## Workflow record: in-plane stress of TiPtSe4 (P-3m1) controlled by biaxial strain in the (0001) plane

This search looked for the biaxial strain in the (0001) plane that brought the in-plane stress of TiPtSe4 (P-3m1) to -1.549 GPa, with a tolerance of 0.300 GPa, using rev-vdW-DF2 in VASP 6.6.1. The workflow allowed runs at -2, -1, +1 and +2 % and at no other settings.

Starting at -2 %, the calculated value was -2.806 GPa. The current value was too low, and more stretching needs more tensile stress. Accordingly, -1 % was chosen as the next setting. Its run gave -1.399 GPa. The result lay close enough to the target of -1.549 GPa, so the search stopped here. Between the runs made, the value of exactly -1.549 GPa corresponded to about -1.11 %.